Finding the strain along [110] under uniaxial stress that gives Al5Ni3Cu2 (P4/mmm) a wanted volume per atom

Question: at what strain along [110] under uniaxial stress is the volume per atom of Al5Ni3Cu2 (P4/mmm) equal to 12.295 Å³, within 0.020 Å³? Method: PBEsol calculations with SIESTA. Keep in mind that runs can be done at -3, -1.5, 0, +1.5 and +3 % and nowhere in between.

A first run at 0 % gives 12.253 Å³.

Because stretching a crystal usually gives it more volume, a value that is too low points to +1.5 %. That run gives 12.334 Å³.

The target of 12.295 Å³ lies between the results for 0 % and +1.5 %, yet both miss the tolerance. We therefore report +1.5 %, the closer one, with 12.334 Å³. Drawing a line between the two results, we would reach the target near +0.8 %.